For GeO2 (P3_121), I look for the biaxial strain in the (0001) plane at which the in-plane stress comes to -2.155 GPa, within 0.200 GPa, using PET-OMAD-S in UPET 0.3.1. Keep in mind that the setup allows -3, -1.5, +1.5 and +3 % and nothing else.

I start at -1.5 % and get -1.010 GPa. The value so far is too high. Since more stretching needs more tensile stress, I move to -3 %, which gives -2.125 GPa. That result is close enough to -2.155 GPa, and the search ends after two runs.